We search 11 crystals that contain oxygen for one whose minimum direct gap equals 5.655 eV within 0.090 eV. Each candidate in turn gets a calculation with PW91 in ABINIT. For each candidate, the volume per atom is already known from earlier calculations:

```
candidate                  volume per atom (Å³)
TiO2 (P4_2/mnm)                          10.628
ZnO (wurtzite)                           12.237
GeO2 (P4_2/mnm)                           9.751
KNbO3 (Amm2)                             13.359
PbTiO3 (cubic perovskite)                12.430
SiO2 (P4_12_12)                          15.589
SiO2 (fluorite)                           7.958
NbAlO4 (P-4m2)                           10.053
PbTiO3 (P4mm)                            13.941
SnO2 (rutile)                            12.490
SnPbO3 (cubic perovskite)                13.932
```

Among crystals that contain oxygen, a larger volume per atom mostly goes with a larger minimum direct gap, as earlier results show. The search uses this to choose its candidates.

The search starts with SnPbO3, whose minimum direct gap comes out as 2.107 eV.

The result lies below the target. We therefore turn to SiO2 (P4_12_12), whose volume per atom of 15.589 Å³ is larger, and obtain 5.593 eV.

This value meets the target of 5.655 eV, so the search has found its crystal.